### Selection among crystals of space group Fm-3m that contain oxygen by density

This section describes a search among 11 crystals of space group Fm-3m that contain oxygen for one whose density equals 5.77 g/cm³, within 0.10 g/cm³. Each candidate is calculated individually with r2SCAN in GPAW.

The table below gives the known mean atomic mass of every candidate.

| candidate | mean atomic mass (u) |
|---|---|
| Ba2VInO6 | 54 |
| CsLaTa2O6 | 73 |
| Sr2HfSnO6 | 57 |
| BaSrHf2O6 | 68 |
| Sr2TiSnO6 | 44 |
| Ba2MgTeO6 | 52 |
| Ba2MgWO6 | 58 |
| TiGe2SnO6 | 41 |
| SrCaSn2O6 | 46 |
| Ba2ZnTeO6 | 56 |
| KHf2BiO6 | 70 |

In earlier results for crystals of space group Fm-3m that contain oxygen, those with a higher mean atomic mass have mostly shown a higher density. The search makes use of this relation when selecting candidates.

The first candidate is BaSrHf2O6, whose density comes out as 7.85 g/cm³. The target has been exceeded, which calls for a lower mean atomic mass. The next candidate is SrCaSn2O6, with 46 u, and the result is 5.84 g/cm³. The value agrees with the target of 5.77 g/cm³ within the tolerance, so this crystal is the one being looked for.